Screening crystals of space group P3m1 by effective hole mass

Question: which of 10 crystals of space group P3m1 reaches an effective hole mass of 0.575 mₑ, within 0.020 mₑ? I answer it one calculation at a time, with WC in GPAW. Before computing the values, I relaxed the structures with PBE. From previous calculations, the candidates have the following minimum direct gaps:

\begin{tabular}{lr}
\hline
candidate & minimum direct gap (eV) \\
\hline
ZnPbSeS & 0.9 \\
Pb4Te3Se & 0.9 \\
CdPbS2 & 1.8 \\
YGa2B3N6 & 1.1 \\
ZrSiC2 & 1.2 \\
TiSiC2 & 1.3 \\
MgCd5Se3S3 & 0.7 \\
CdZnS2 & 1.1 \\
Zn4Te3Se & 0.5 \\
Mg4Te3Se & 1.9 \\
\hline
\end{tabular}

My choice follows earlier results for crystals of space group P3m1, in which the effective hole mass is mostly larger where the minimum direct gap is larger.

Starting with CdPbS2: 0.769 mₑ. That is above the target. Next is ZrSiC2, with a smaller minimum direct gap of 1.2 eV. Result: 1.149 mₑ. The rule of thumb fails for ZrSiC2: its result moved away from the target. The minimum direct gap alone is not enough. I continue. Since the result is above the target, the next candidate was Zn4Te3Se, with a smaller minimum direct gap of 0.5 eV. This gave 0.180 mₑ. That is below the target. Next is YGa2B3N6, with a larger minimum direct gap of 1.1 eV. Result: 0.588 mₑ. With 0.588 mₑ, YGa2B3N6 meets the target. I needed four runs.